Searching point defects in crystals that contain antimony for a given defect formation energy

Here 10 point defects in crystals that contain antimony are searched for a defect formation energy of -0.222 eV, within 0.050 eV. rev-vdW-DF2 runs in VASP take them one after another. Known from earlier calculations, the maximum shift of a host atom values of the candidates are as follows.

| candidate | crystal structure | defect | max. shift of a host atom (Å) |
|---|---|---|---|
| Ge2BiSb3Te8 | Pm | Te vacancy (site 8 of 8), cell of 27 atoms | 0.427 |
| SnSb2Te4 | R-3m | Sb vacancy, cell of 27 atoms | 0.229 |
| GeSb2Te3Se | R3m | Ge vacancy, cell of 27 atoms | 0.211 |
| GeSb2Te4 | R3m | Sb vacancy (site 2 of 2), cell of 27 atoms | 0.402 |
| GeSb2Te3S | R3m | Ge-on-Te antisite (next to 6 Sb), cell of 28 atoms | 0.460 |
| Ge2SbAsTe5 | P3m1 | Sb interstitial, cell of 37 atoms | 2.719 |
| Sb6Te7Se2 | C2/m | Sb interstitial, cell of 31 atoms | 1.090 |
| GaBSbN | R3m | H interstitial, cell of 29 atoms | 0.570 |
| GeBi2Sb2Te7 | P-3m1 | Bi-on-Sb antisite, cell of 36 atoms | 0.072 |
| Bi2Sb2Te3S3 | R3m | Te-on-S antisite (site 3 of 3), cell of 30 atoms | 0.129 |

Earlier results for point defects in crystals that contain antimony show that a larger maximum shift of a host atom mostly goes with a higher defect formation energy. This guides the choice.

A first run on the Te-on-S antisite in Bi2Sb2Te3S3 returns a defect formation energy of 0.446 eV. The last result is above the target, so the search moves to a smaller maximum shift of a host atom. The Bi-on-Sb antisite in GeBi2Sb2Te7, with 0.072 Å, gives -0.239 eV. The search ends here, after two runs. This crystal is the one sought.